This search concerned the strain along [110] under uniaxial stress needed for NiF2 (rutile) to reach a mean nearest-neighbour distance of 1.9903 Å, within 0.0007 Å. The mean nearest-neighbour distance was calculated with PBEsol, using GPAW 26.7.0. The calculations were restricted to the settings -0.8, 0, +0.8 and +1.6 %, and no other values were accessible.

The search began at 0 %, which gave 1.9846 Å.

Because stretching a crystal usually moves its atoms apart, and the value obtained so far was too low, the appropriate next setting was +1.6 %. It gave 1.9924 Å.

Drawing a straight line through the last two results placed the target near +1.17 %. The closest setting available was +0.8 %, and it gave 1.9907 Å.

The result lay within the tolerance of the target, so the search for 1.9903 Å was complete after three runs.